The electron affinity of MgZnO2 (R-3m) is to be brought to 3.448 eV, within 0.020 eV, by choosing the thickness of a film with (11-20) faces. Each run is a PBE calculation in SIESTA. Structural relaxation had been carried out beforehand with PBEsol. The available settings are 4.5, 6, 7.5 and 9 Å. Runs cannot be performed anywhere else.

A first calculation at 7.5 Å yields 3.414 eV. The value is below the target. With a single run the direction is unknown, so we try 6 Å, which gives 3.461 eV. This is within the tolerance of the target, so the search ends here.